Target: a formation energy of −1.10 eV/atom, within 0.02 eV/atom, among 14 crystals that contain tantalum. Candidates are calculated one at a time with PBE+D3(BJ) in VASP.

Previously calculated volumes per atom of the candidates are as follows.

| candidate | volume per atom (Å³) |
|---|---|
| TaVS4 (P-6m2) | 17.76 |
| TaReW2Se8 (P-6m2) | 20.18 |
| TaPtTe2Se2 (Pm) | 23.20 |
| Ta2WS6 (Cm) | 18.14 |
| Ta4NiS8 (P-3m1) | 17.11 |
| TaW3Se8 (Pmm2) | 20.15 |
| ZrTaTe3S (Pm) | 25.34 |
| YTaSe5S (Pm) | 22.22 |
| Ta2WMoSe8 (P3m1) | 20.59 |
| TaNbW2S8 (P1) | 17.83 |
| Ta2Se3S (Pm) | 20.71 |
| Ta2PdSe4S2 (C2/m) | 20.58 |
| YTaS6 (Pm) | 20.15 |
| TaWMo2Se8 (P-6m2) | 20.16 |

Guide for the choice: in earlier results on crystals that contain tantalum, those with a larger volume per atom mostly had a higher formation energy. TaVS4 is calculated first: −1.06 eV/atom. A candidate with a smaller volume per atom should bring the value down. The next one is Ta4NiS8, whose volume per atom is 17.11 Å³, and it gives −1.10 eV/atom. This is the crystal that was sought. The search ends.